# Determination of the pressure at which CuIrMo2 (Pmm2) attains a target lattice parameter b

The aim was to find the pressure for which the lattice parameter b of CuIrMo2 (Pmm2) equals 4.3295 Å to within 0.0020 Å. To this end, PBEsol calculations were run with VASP. Only the settings 0, 2, 4, 6 and 8 GPa can be used for the runs.

The starting point was 0 GPa, for which 4.3588 Å was found. A value that is too high has been obtained up to this point. Since pressure usually shortens the lattice parameters, the setting 2 GPa is selected next, and the result is 4.3494 Å. A straight line through the last two runs reaches the target at about 6.2 GPa. The nearest available setting, 6 GPa, was used next and gave 4.3307 Å. The tolerance is met, and the search is concluded with three runs in total.